**The density of NbWMo2Se8 (Pmm2) as a function of biaxial strain in the (010) plane**

The task is to find the biaxial strain in the (010) plane that brings the density of NbWMo2Se8 (Pmm2) to 7.819 g/cm³ within 0.030 g/cm³. To this end, calculations were performed with PBE+D3(BJ) in GPAW 26.7.0. It should be noted that results can be obtained only at -1.5, 0, +1.5 and +3 %.

The initial run was made at 0 % and produced 7.630 g/cm³.

It is established that stretching a crystal usually lowers its density. Given that the value so far is too low, the next setting to examine is -1.5 %, and its result is 7.816 g/cm³. This lies within the tolerance of the target, and the search is concluded after two runs.